### Finding the uniaxial strain along z that gives ZnAu (CsCl type) its target pressure

The question for ZnAu (CsCl type) is at which uniaxial strain along z its pressure reaches -1.6 GPa, within 0.3 GPa. We are answering it with PBEsol calculations in the unnamed plane-wave code. Runs are only possible at -3, -2.5, -1.5, -1, -0.5, +0.5, +1 and +3 %.

First up is the run at -1.5 %, which gives 2.3 GPa. So far the result is too high. Since stretching a crystal lowers the pressure in it, we moved to -0.5 % next, and that gave 0.7 GPa.

A linear estimate from the last two runs points to about +0.94 %. The nearest available setting is +1 %, and it gives -1.4 GPa. That is within the tolerance, so the search ends here after three runs.